**On the formation energy of crystals of space group Cc and the choice of a crystal with a set value**

To find which of 11 crystals of space group Cc reaches a formation energy of −0.65 eV/atom to within 0.08 eV/atom, candidates were calculated in turn using PBE as implemented in Quantum ESPRESSO 7.5. The following table lists the candidates with their previously known mean atomic masses.

| candidate | mean atomic mass (u) |
|---|---|
| GeSe4C | 66.75 |
| Ti2N2O | 27.95 |
| NbAlBi | 109.62 |
| BaSeS | 82.79 |
| AlAgTeSe | 85.36 |
| NbGaBi | 123.87 |
| ScAlO3 | 23.99 |
| ZnCdHgTe3 | 126.86 |
| ZrHf3N2 | 109.12 |
| NbInBi | 138.90 |
| Zn2CdSe3 | 80.01 |

In earlier results for crystals of space group Cc, the mean atomic mass and the formation energy mostly rise together, and this relation guided which candidate came next. A calculation for AlAgTeSe, the first candidate, yields −0.47 eV/atom. As the value is above the target, Zn2CdSe3 is chosen next for its lower mean atomic mass of 80.01 u, and it gives −0.67 eV/atom. Its result meets the target of −0.65 eV/atom within the tolerance, which identifies it as the crystal sought.